At which pressure does BaAl2SnO6 (P4/mmm) have a lattice parameter a of 3.7738 Å? Tolerance 0.0040 Å. Runs use BEEF-vdW in VASP. The available settings are 0, 4, 8 and 12 GPa. Nothing in between can be run.

At 0 GPa the value is 3.8597 Å. Value too high at this point. Pressure usually shortens the lattice parameters, so we try 8 GPa next. The run gives 3.7978 Å. By a straight line through the last two points, the target lies at about 11.1 GPa. The run at 12 GPa, the closest setting available, gives 3.7715 Å. This is within the tolerance of the target. The search ends.

The runs above, listed in order:

```
pressure (GPa),a (Å)
0,3.8597
8,3.7978
12,3.7715
```